**A search of crystals of space group I-4m2 for a specified heat capacity at 300 K**

Using PET-OMAD-S in UPET, we compute the heat capacity at 300 K of 10 crystals of space group I-4m2 one by one until a candidate reaches 17.23 J/(K·mol of atoms) within 0.20 J/(K·mol of atoms).

The candidates and their known mean atomic mass are as follows.

```
candidate	mean atomic mass (u)
Lu2VAsO8	50.3
Al3As2N	40.8
In3As2N	84.7
LuYV2O8	41.1
AlGa2N3	34.7
Al3As2P	43.6
Ga2InAs3	79.8
Ga2BSbAs2	70.3
BeCd2Te2S	86.8
AlIn2Sb3	103.7
```

Earlier results for crystals of space group I-4m2 show that those with a higher mean atomic mass mostly have a higher heat capacity at 300 K, and this guides the choice of candidates.

The first candidate is In3As2N, whose heat capacity at 300 K comes out at 23.02 J/(K·mol of atoms).

This is too high, so we turn to a crystal with a lower mean atomic mass: AlGa2N3, with a mean atomic mass of 34.7 u, gives 17.14 J/(K·mol of atoms).

The value matches the target of 17.23 J/(K·mol of atoms) within the tolerance, so this crystal ends the search after two runs.